The question is at which biaxial strain in the (0001) plane the volume per atom of W2MoS6 (P3m1) reaches 17.375 Å³, within 0.090 Å³, and PET-MAD-S 1.6+D3(BJ) calculations in UPET are used to find it. Only -3, -1.5, 0, +1.5 and +3 % are available as settings for the runs.

The first run, at +3 %, gives 18.751 Å³. At this point the result is too high. We know that stretching a crystal usually gives it more volume, so the search moves to +1.5 %, and that run gives 18.297 Å³. From a straight line through the last two runs, the target should be met at around -1.5 %. The closest setting is -1.5 %, and it gives 17.389 Å³. That is within the tolerance of the target, so the search stops here.